A crystal with a chosen band gap among crystals of four elements

We looked for a crystal among 12 crystals of four elements whose band gap is 2.69 eV, within 0.10 eV, calculating one candidate at a time using r2SCAN0 in VASP. The geometries used here come from an earlier relaxation with PBEsol, not with the method that produced the tabulated values. For each candidate the mean atomic mass is already known. It is listed here.

\begin{tabular}{lrr}
\hline
candidate & structure & mean atomic mass (u) \\
\hline
Si2Ge3SnN8 & Pm & 36 \\
Na2LiN3O6 & Imm2 & 16 \\
SrTi2SnO6 & P4/mmm & 40 \\
MgZn2CdO4 & P3m1 & 41 \\
Al4InSb2As3 & Cm & 69 \\
Sc2GaInO6 & P-6m2 & 37 \\
BaCaTi2O6 & R3m & 37 \\
BaSrTi2O6 & Fm-3m & 42 \\
YSc4GaN6 & P4mm & 35 \\
SnPb4Te4Se & R3m & 154 \\
SrLa2TiO6 & R32 & 51 \\
LiMnPO4 & P-42c & 22 \\
\hline
\end{tabular}

For crystals of four elements, previous calculations suggest a simple rule: where the mean atomic mass is higher, the band gap is mostly smaller. The next candidate is picked accordingly. Starting with BaSrTi2O6, the calculated band gap is 4.35 eV. Since the value is too high, the next candidate should have a higher mean atomic mass. That is Al4InSb2As3, at 69 u, and it yields 2.67 eV. That settles it. This crystal is the one looked for, after two runs in total.